Finding the strain along [1-100] under uniaxial stress at which TaN (WC type) reaches a target maximum zone-centre phonon frequency without LO shift

At what strain along [1-100] under uniaxial stress is the maximum zone-centre phonon frequency without LO shift of TaN (WC type) 555.15 cm⁻¹, to within 0.50 cm⁻¹? We find out with PBEsol calculations in the unnamed code. Runs are possible only at 0, +0.75, +1.5 and +2.25 %.

We start at +1.5 % and get 548.19 cm⁻¹.

The value is too low. To learn which way it moves, we run at 0 % as well and obtain 554.94 cm⁻¹.

This meets the target of 555.15 cm⁻¹ within the tolerance, and the search stops.